Searching crystals of space group P3m1 that contain sulfur for a chosen density

This search goes through 11 crystals of space group P3m1 that contain sulfur to find one with a density of 5.987 g/cm³, within 0.200 g/cm³. The density is calculated with rev-vdW-DF2 in VASP, one candidate at a time. As a starting point, the known mean atomic mass of every candidate is listed in the table below.

| candidate | mean atomic mass (u) |
|---|---|
| TaW3Se3S5 | 94.14 |
| W4TeSe4S3 | 106.25 |
| Zr4Te4SeS3 | 87.54 |
| ReSnTe2S2 | 104.04 |
| Ga3InS4 | 56.53 |
| PtSn2Se4S2 | 90.28 |
| Sn4Se7S | 88.31 |
| WMo2S6 | 63.12 |
| Ga3In5S8 | 64.98 |
| HfVSe2S2 | 75.25 |
| Ta2MoSe4S2 | 93.09 |

Since earlier results for crystals of space group P3m1 that contain sulfur show that a higher mean atomic mass mostly comes with a higher density, the mean atomic mass gives us a hint about where to look.

We begin with W4TeSe4S3. Its calculated density is 8.766 g/cm³. That is too high, so next is a crystal with a lower mean atomic mass: Ga3In5S8, at 64.98 u. It gives 4.348 g/cm³. Using a straight line through the two latest results, the estimate is a mean atomic mass of about 80.29 u. Of the candidates left, HfVSe2S2 (75.25 u) is closest, and its result is 5.936 g/cm³. Here we have found the crystal we wanted, after three runs.